# Finding the right share of N replaced by P for the lattice parameter c of GaAl3N4 (P6_3mc)

You wanted to know what share of N replaced by P brings the lattice parameter c of GaAl3N4 (P6_3mc) to 6.36 Å, give or take 0.07 Å. I ran PET-MAD-S 1.6+D3(BJ) calculations in UPET 0.3.1 to find out. We can run at 0, 25, 50, 87.5 and 100 %, but not at anything in between or beyond those.

Starting at 25 %, I obtained 5.30 Å. That is below the target. To see which way the value moves, a second run was needed, and at 0 % it gave 5.02 Å. That step went the wrong way, so the next run was at 87.5 %, on the other side. It gave 6.15 Å. Still short of the target, though heading the right way, so I pushed on to 100 % and got 6.33 Å. That falls within the tolerance, so no further runs were needed.